The biaxial strain in the (010) plane at which Ti3Al5 (Pmmm) reaches a desired density

To find where the density of Ti3Al5 (Pmmm) comes to 3.567 g/cm³, within 0.006 g/cm³, we vary the biaxial strain in the (010) plane and calculate each setting with PBEsol in VASP. Only the settings 0, +1, +2 and +3 % are available for calculation.

A first calculation at +2 % yields 3.606 g/cm³. So far the result is too high, and physics points the way: stretching a crystal usually lowers its density. The search therefore tries +3 % and obtains 3.565 g/cm³. This one is within the tolerance, and the search finishes.